## Share of Ga replaced by Al as a control parameter for the Debye temperature of Ga2Au (antifluorite)

This section determines which share of Ga replaced by Al brings the Debye temperature of Ga2Au (antifluorite) to 210.17 K within 7.00 K, using SevenNet-l3i5 in SevenNet. Calculations are available only at 0, 25, 62.5, 87.5 and 100 %.

The initial run is made at 25 % and gives 106.09 K. The value falls short of the target, but one run alone does not reveal the direction to go. A second run at 87.5 % gives 193.96 K. A straight line through the last two runs reaches the target at about 99 %. The nearest available setting is 100 %, which gives 213.18 K. With this result inside the tolerance, the search is complete.